Control of volume per atom in GaAl3N4 (Pm-3m) by biaxial strain in the (001) plane

For GaAl3N4 (Pm-3m), the biaxial strain in the (001) plane is sought at which the volume per atom equals 8.68 Å³ to within 0.01 Å³. Each run uses LAK in VASP. The available settings are limited to 0, +0.75, +1.5 and +2.25 %.

The search begins at 0 %, with a result of 8.60 Å³.

Given that stretching a crystal usually gives it more volume and that the present value is too low, the next run uses +1.5 %. Its result is 8.76 Å³.

A straight line through the last two runs reaches the target at about +0.75 %. The nearest available setting is +0.75 %, which gives 8.68 Å³.

The target value 8.68 Å³ is reached within the tolerance, which ends the search.